The question addressed here is at which share of Si replaced by Sn the mean nearest-neighbour distance of MgSiN2 (P3m1) comes to 1.814 Å, allowing a deviation of 0.009 Å. Calculations with PBE, run in the unnamed code, are used to answer it. Because runs are possible only at 0, 25, 50, 75 and 100 %, any setting outside this list lies beyond what the data set can address.

A first calculation at 75 % returns 1.956 Å.

Being too high, this first value calls for a second run to find the direction. At 50 % the result is 1.888 Å.

According to a linear estimate based on the last two runs, the target is reached at about 23 %. The nearest available setting is 25 %, where the result is 1.838 Å.

That step moved toward the target without reaching it. Going further in the same direction, the run at 0 % gives 1.793 Å.

No setting met the tolerance. 0 % and 25 % are neighbouring settings whose results lie on either side of the target of 1.814 Å, but neither comes close enough. The closer of the two is 0 %, with 1.793 Å, and a straight line between the two results reaches the target at about 12 %.